At which strain along [010] under uniaxial stress does the density of LaTe3 (Cmcm) reach 6.921 g/cm³, within 0.010 g/cm³? We answer this with LDA calculations in CP2K. The choice is restricted to the settings -1, 0, +1 and +2 %, since runs are possible at these values only.

The first run, at +2 %, gives 6.833 g/cm³. So far the value is too low. Since stretching a crystal usually lowers its density, the next run moves to the side that this points to, with +1 %, and gives 6.891 g/cm³.

Going the right way, but not yet far enough, we take the next run at 0 % and obtain 6.948 g/cm³. The target of 6.921 g/cm³ falls in the gap between two neighbouring settings, 0 % and +1 %. Since neither result is within the tolerance, there is no setting to report. The best available is 0 %, which gives 6.948 g/cm³, and a linear estimate between the two places the target at about +0.5 %.